# Choice of a crystal with a prescribed formation energy from crystals that contain carbon

Among 11 crystals that contain carbon, one with a formation energy of 0.785 eV/atom, within 0.070 eV/atom, was sought by calculating candidates in sequence with UPET and PET-OMAD-S. The table below lists the volume per atom of each candidate, taken from earlier calculations.

| candidate | volume per atom (Å³) |
|---|---|
| ZrTaCN (R3m) | 11.421 |
| Ta3Si5C8 (P-4) | 11.755 |
| LuMgAlC2 (P-4m2) | 14.761 |
| TaSi2Ge2C (Cm) | 16.848 |
| Zr7HfC2N6 (Pm) | 11.970 |
| HfTaWC3 (Imm2) | 11.046 |
| Ge2SnC2 (R3m) | 15.346 |
| MoC (WC type) | 10.166 |
| Si3Ge3PbC (P3m1) | 20.463 |
| ZrTiCN (P4/mmm) | 10.979 |
| HfTa4WC6 (P3m1) | 11.006 |

In earlier results for crystals that contain carbon, those with a larger volume per atom mostly had a higher formation energy. I relied on this when choosing the next candidate.

I began with Ta3Si5C8, which gave 0.084 eV/atom. The value was too low. LuMgAlC2 has a larger volume per atom (14.761 Å³) and gave 0.142 eV/atom. With the result too low, a larger volume per atom was called for, and Ge2SnC2 (15.346 Å³) came next, giving 0.817 eV/atom. That places the crystal within the tolerance, and the search among the candidates ended there.